A target minimum direct gap among crystals of space group P3m1

Which of these 12 crystals of space group P3m1 has a minimum direct gap of 3.08 eV, give or take 0.08 eV? We go through them one by one, computing the minimum direct gap with PBE in Quantum ESPRESSO.

Earlier calculations provide the volume per atom for all of the candidates, collected in this table:

<table>
<tr><th>candidate</th><th>volume per atom (Å³)</th></tr>
<tr><td>Zn3CdTe4</td><td>31.173</td></tr>
<tr><td>ZnCdHgS3</td><td>24.317</td></tr>
<tr><td>MgSnO2</td><td>16.104</td></tr>
<tr><td>CaBe2CS</td><td>12.911</td></tr>
<tr><td>LaAlO3</td><td>13.781</td></tr>
<tr><td>LuAlO3</td><td>12.128</td></tr>
<tr><td>MgZn3Se4</td><td>24.329</td></tr>
<tr><td>MgZnHgTe3</td><td>33.636</td></tr>
<tr><td>HgPbTe2</td><td>42.367</td></tr>
<tr><td>ScCuTe2</td><td>26.448</td></tr>
<tr><td>Al2InP3</td><td>22.577</td></tr>
<tr><td>Zn3GeO4</td><td>13.401</td></tr>
</table>

So, going by earlier results for crystals of space group P3m1, a larger volume per atom mostly means a smaller minimum direct gap, and that is how the candidate is chosen.

First up is Zn3GeO4, which gives 0.96 eV. The value is too low. The next choice is therefore LuAlO3, which has a smaller volume per atom of 12.128 Å³, and its result is 3.07 eV. So this is the crystal we were looking for.